I wanted to know at which strain along [110] under uniaxial stress the density of Ir (fcc) reaches 22.422 g/cm³, within 0.010 g/cm³. I answered this with calculations using PET-MAD-S 1.6 in UPET. Calculations are possible at -0.8, 0, +0.8 and +1.6 % only, and at no other setting.

The first run, at +0.8 %, gives 22.224 g/cm³. So far the value is too low. Since stretching a crystal usually lowers its density, I moved to 0 %, which gives 22.327 g/cm³. A straight line through the two latest runs points to about −0.74 %. The nearest available setting is −0.8 %, where I obtained 22.427 g/cm³. This is within the tolerance, so I ended the search here.